The search ran over 14 crystals that contain tellurium, looking for a band gap of 2.5 eV within 0.1 eV. Candidates were calculated one after another with HSE06@PBE in GPAW. Before any of this, the crystal structures had been relaxed with PBE.

For every candidate the mean atomic mass was on hand from the start, listed in the table below.

| candidate | mean atomic mass (u) |
|---|---|
| Mg2Zn2TeSe2S (Fmm2) | 62.12 |
| ZnCd2HgTe4 (I-4) | 125.15 |
| MgZn2Cd3Hg2Te8 (C2) | 119.64 |
| BaSrTeO (P4/mmm) | 92.14 |
| Zn3PbTe4 (P3m1) | 114.22 |
| WMo2TeO12 (I4mm) | 43.46 |
| Mg5PbTe5Se (P3m1) | 87.14 |
| Zn2Cd4Te3Se3 (Cm) | 100.01 |
| MgZn5Sn2Te8 (P3m1) | 100.59 |
| Cd4Te3S (P-4m2) | 108.06 |
| MgZn2Te3 (P3m1) | 89.64 |
| Zn4Cd4TeSeS6 (Fmm2) | 69.38 |
| InSbTe3 (Cc) | 123.88 |
| Te5Se (P2) | 119.50 |

The choice was guided by earlier results for crystals that contain tellurium, where those with a higher mean atomic mass mostly had a smaller band gap.

1. We picked InSbTe3 to start with, and it came out at 1.1 eV.
2. Since the result was below the target, we moved to a lower mean atomic mass and took Zn4Cd4TeSeS6 (69.38 u), which gave 1.6 eV.
3. To bring the value up, the next pick had a lower mean atomic mass. It was WMo2TeO12, whose mean atomic mass was 43.46 u, and the result was 2.7 eV.
4. Since the result was above the target, we moved to a higher mean atomic mass and took Mg2Zn2TeSe2S (62.12 u), which gave 2.5 eV.

That result met the target, and we were done after four runs.